### Selecting a crystal by Fermi velocity among crystals of space group I4/mmm

We seek, among 14 crystals of space group I4/mmm, one whose Fermi velocity is 5.17 ×10⁵ m/s within 0.40 ×10⁵ m/s, calculating the Fermi velocity of one candidate at a time with PBEsol in GPAW 26.7.0.

Values of mean nearest-neighbour distance from earlier calculations are as follows.

```
candidate  mean nearest-neighbour distance (Å)
TaGe2                                    2.752
Hf2Zn                                    2.874
In3Pd                                    3.061
NbGa3                                    2.674
VPt3                                     2.717
Co2NiCu                                  2.434
Ta2W                                     2.771
Ag                                       2.803
AlHg3                                    2.990
GaRu3                                    2.621
AgPb3                                    3.336
Mn2Al                                    2.400
VSi2                                     2.550
PtBi2                                    2.956
```

In earlier results for crystals of space group I4/mmm, the Fermi velocity is mostly higher where the mean nearest-neighbour distance is larger. This is used to select among the candidates.

The first candidate is NbGa3. Its Fermi velocity: 3.55 ×10⁵ m/s. Too low, so a crystal with a larger mean nearest-neighbour distance is next: Ta2W, with mean nearest-neighbour distance 2.771 Å. It gives 5.36 ×10⁵ m/s. The result matches the target 5.17 ×10⁵ m/s, so this is the crystal looked for. The search stops after two runs.